Calculations with PBE (VASP) were used to establish which biaxial strain in the (100) plane brings the minimum direct gap of ZrTiPb2O6 (P4mm) to 2.44 eV, with a tolerance of 0.01 eV. Only the settings -3.6, -2.4, -1.2 and 0 % were accessible in the calculations.

The first run, at −3.6 %, gives 2.20 eV. The first run was made at one end of the available range, and its result was too low. Only settings on one side of it therefore remain, and the next run uses −2.4 %, which gives 2.28 eV.

A straight line through the last two runs reaches the target at about 0.0 %. The nearest available setting is 0 %, which gives 2.44 eV. This lies within the tolerance, so the search ends here.